Adjusting biaxial strain in the (11-20) plane to reach a target band gap in Al2AsP (R3m)

We want the biaxial strain in the (11-20) plane at which Al2AsP (R3m) has a band gap of 1.173 eV, with a tolerance of 0.008 eV. Each run is a PBEsol calculation in VASP 6.6.1. Only the following settings can be used in a run: 0, +0.5, +1 and +1.5 %.

The first setting tried is 0 %, which gives 1.194 eV.

The result of the first run, made at the edge of the range of settings, was above the target. This leaves settings on one side only. Of these, +0.5 % is run next, with the result 1.155 eV. Settings 0 % and +0.5 % bracket the target of 1.173 eV, yet both results lie outside the tolerance, and no setting exists between them. The best available result is therefore 1.155 eV, obtained with +0.5 %. Drawing a straight line between the two results gives about +0.27 % as the point where the target would be reached.